AlFe2Mo (I4/mmm): reaching a target volume per atom by varying the biaxial strain in the (001) plane

The aim is a volume per atom of 12.652 Å³ for AlFe2Mo (I4/mmm), within 0.020 Å³, by changing the biaxial strain in the (001) plane. Each setting was calculated with PBEsol, using GPAW. One thing to be aware of is that the setting cannot be varied freely. Runs are possible at 0, +0.75, +1.5 and +2.25 % and at no other values.

I started at 0 %, which gives 12.284 Å³.

The current result is too low, and stretching a crystal usually gives it more volume. Putting those two together, the next setting to try was +0.75 %. It gave 12.397 Å³.

If the value changed linearly, the target would be reached near +2.44 %. So the next run is at +2.25 %, the nearest setting available, giving 12.639 Å³.

That is within the tolerance, so the search stops here.

Here are the same runs again as a table, in the order they were done.

| strain (%) | volume per atom (Å³) |
|---|---|
| 0 | 12.284 |
| 0.75 | 12.397 |
| 2.25 | 12.639 |